For Au5Sn (R32), we need the share of Au replaced by Cu at which its density comes to 9.161 g/cm³ within 0.400 g/cm³. We find it with PBEsol runs in VASP. Any run has to use one of 0, 40, 60, 80 and 100 %.

A first run at 60 % returns 12.951 g/cm³.

The value is above the target. With only one point, the direction is unclear, so we try 0 % and get 17.110 g/cm³.

That step went the wrong way, so the next run is at 100 %, on the other side. It gives 9.297 g/cm³.

This lies within the tolerance of the target, so the search ends after three runs.